Crystals of space group P6_3/mmc screened by density

Our candidates are 13 crystals of space group P6_3/mmc. The goal is a density of 6.90 g/cm³, within 0.20 g/cm³. Each calculation uses LDA in CP2K 2026.2 and covers one crystal.

We do not need to calculate the mean atomic mass. It is known for all candidates:

\begin{tabular}{lr}
\hline
candidate & mean atomic mass (u) \\
\hline
Ge & 73 \\
SbTe & 125 \\
TiMn2 & 53 \\
MoAs & 85 \\
TlBiS2 & 119 \\
Al & 27 \\
NiTe2 & 105 \\
TiO2 & 27 \\
CsMgBr3 & 79 \\
GaInO3 & 47 \\
YAlO3 & 33 \\
Si & 28 \\
CaTe & 84 \\
\hline
\end{tabular}

We can lean on earlier results for crystals of space group P6_3/mmc. In those, crystals with a higher mean atomic mass mostly had a higher density. The choice follows this trend. Our first calculation is for NiTe2. It gives 7.69 g/cm³. The result is too high. We move to a lower mean atomic mass and take MoAs (85 u). It gives 9.13 g/cm³. For MoAs, the value went the wrong way. The rule of thumb did not hold here. The mean atomic mass is only part of the story, so we continue. We are above the target. So we look for a lower mean atomic mass. TiMn2, at 53 u, gives 7.39 g/cm³. Using a straight line through the last two results, we aim for a mean atomic mass near 44 u. The best match left is GaInO3, at 47 u. It gives 6.78 g/cm³. The search is over after four runs: this crystal is the one we were looking for.